Among 9 crystals that contain arsenic, we look for a band gap of 1.391 eV, within 0.040 eV. One candidate at a time, PW91+SOC calculations in GPAW 26.7.0 give the band gap. A relaxation with PBEsol provides the crystal structures for these calculations.

The following table gives the mean atomic mass, known in advance, for each candidate.

| candidate | mean atomic mass (u) |
|---|---|
| GaAlAs2 (P-4m2) | 61.6 |
| Al4AsP3 (P-43m) | 34.5 |
| AlAs (zinc blende) | 51.0 |
| Ga2AsP (P-4m2) | 61.3 |
| NaAsF6 (Fm-3m) | 26.5 |
| Al4As3P (P-43m) | 45.5 |
| GaAs (zinc blende) | 72.3 |
| Al2AsP (P-4m2) | 40.0 |
| ZrNi4As2 (P4_2/mnm) | 68.0 |

Earlier results for crystals that contain arsenic show that those with a higher mean atomic mass mostly have a smaller band gap. We use this to guide the choice. First comes GaAlAs2, with a result of 0.980 eV. The value falls short, and Ga2AsP (mean atomic mass 61.3 u, which is lower) comes next, giving 1.046 eV. The result is too low. Next comes AlAs, whose mean atomic mass is lower at 51.0 u, and it yields 1.366 eV. This crystal meets the target of 1.391 eV, so the search ends after three runs.